We seek the biaxial strain in the (110) plane at which CaC2 (I4/mmm) attains a volume per atom of 14.988 Å³ to within 0.060 Å³, determining it through PET-OMAD-S calculations in UPET. In practice this question can only be addressed at -3.6, -2.4, -1.2 and 0 %, since these are the only settings at which runs are possible.

At 0 %, the initial calculation yields 15.409 Å³. The result so far was too high, and since stretching a crystal usually gives it more volume, the next run used −1.2 %, which gave 15.114 Å³. The last step did not go far enough, so the search advances to −2.4 %, obtaining 14.803 Å³. The search ended without a suitable setting. The target of 14.988 Å³ lies between the results for −2.4 % and −1.2 %, which are neighbours among the available settings, but neither falls within the tolerance. The closer of the two is −1.2 %, with 15.114 Å³, and a straight line between the two results reaches the target at about −1.7 %.